**Selecting a crystal by shear modulus from among crystals of space group I-4m2**

The aim is to find, among 8 crystals of space group I-4m2, one with a shear modulus of 15 GPa within 1 GPa. Candidates are calculated one by one using PET-OMAD-S in UPET 0.3.1. The candidates and their mean nearest-neighbour distance, as found in earlier calculations, are as follows.

<table>
<tr><th>candidate</th><th>mean nearest-neighbour distance (Å)</th></tr>
<tr><td>GaIn2Sb3</td><td>2.74</td></tr>
<tr><td>ZnHg2Te3</td><td>2.73</td></tr>
<tr><td>In7SbAs6</td><td>2.66</td></tr>
<tr><td>TaNb2VC4</td><td>2.17</td></tr>
<tr><td>GaIn2As3</td><td>2.56</td></tr>
<tr><td>Y2AlGa2N5</td><td>2.02</td></tr>
<tr><td>GaIn2P3</td><td>2.46</td></tr>
<tr><td>Si2GeSn3</td><td>2.56</td></tr>
</table>

The search draws on a trend seen in earlier results for crystals of space group I-4m2, where a larger mean nearest-neighbour distance mostly comes with a lower shear modulus.

1. For the first candidate, In7SbAs6, the result is 24 GPa.
2. As the value exceeds the target, a crystal with a larger mean nearest-neighbour distance is chosen next. This is ZnHg2Te3, at 2.73 Å, and the result is 15 GPa.

This is the crystal the search was looking for, so it ends here.